This search goes through 12 crystals of two elements to find one with a density of 13.87 g/cm³, within 0.30 g/cm³. Candidates are calculated one by one with PBEsol+D3(BJ), using VASP 6.6.1.

The mean atomic mass is known for all candidates and is given below.

```
candidate	structure	mean atomic mass (u)
SnSe	I4/mmm	99
BN	wurtzite	12
Al2O3	P-6m2	20
GdO	zinc blende	87
GaP	zinc blende	50
TiAl	CsCl type	37
TaTe	CsCl type	154
HfH3	Cu3Au type	45
MoS2	P-3m1	53
AlNi3	Cu3Au type	51
CdSe	rock salt	96
SrO	rock salt	52
```

To decide which candidate to try, we use what is known about crystals of two elements. Earlier results show that those with a higher mean atomic mass mostly have a higher density.

1. Starting with SnSe, we obtain 6.36 g/cm³.
2. To raise the result, we choose a higher mean atomic mass. The candidate TaTe (154 u) gives 13.79 g/cm³.

No further crystals need to be checked, because this result is within the tolerance. This crystal is the one that was looked for.